GaInO3 (R32): finding the biaxial strain in the (0001) plane that gives the wanted mean nearest-neighbour distance

We look for the biaxial strain in the (0001) plane at which the mean nearest-neighbour distance of GaInO3 (R32) reaches 2.039 Å, within 0.001 Å, and answer this with PET-OMat-S calculations in UPET 0.3.1. At present the workflow accepts just the settings -2.25, -1.5, -0.75 and 0 %.

The first run, at 0 %, gives 2.058 Å.
The current value is too high, and stretching a crystal usually moves its atoms apart. The next run therefore uses -0.75 % and returns 2.051 Å.
Drawing a straight line through the last two results, we expect the target at about -2.04 %. The closest setting we can use is -2.25 %, which gives 2.039 Å.
The result matches 2.039 Å within the tolerance, and the search stops after three runs.